Matching a target Young's modulus within crystals that contain boron

This report follows a search among 11 crystals that contain boron. The target is a Young's modulus of 511.37 GPa within 10.00 GPa, and we calculate each candidate with PET-OMAD-S in UPET.

The candidates and their formation energies, known from earlier calculations, appear in the table.

| candidate | structure | formation energy (eV/atom) |
|---|---|---|
| Ga3InB2As6 | P3m1 | 0.0322 |
| TaB2 | P6/mmm | -0.7194 |
| HfTi2B6 | R-3m | -1.0795 |
| Ga3B2Sb2P3 | R3m | 0.0198 |
| BSb | zinc blende | 0.3607 |
| InB2SbP2 | P3m1 | 0.2109 |
| B3AsPN | P3m1 | -0.0952 |
| SrZrB4C4 | P4/m | -0.2852 |
| Mg4AlInB12 | Immm | 0.0113 |
| AlIn2BAs4 | Cm | -0.0177 |
| YVB4 | Pmmm | -0.6304 |

The search relies on earlier results for crystals that contain boron, in which a higher formation energy mostly comes with a lower Young's modulus.

The search begins with TaB2. Its Young's modulus is 445.27 GPa. To bring the value up, we take HfTi2B6, a crystal with a lower formation energy of -1.0795 eV/atom. The result is 509.61 GPa. With this result the crystal matches 511.37 GPa, and the search stops after two runs.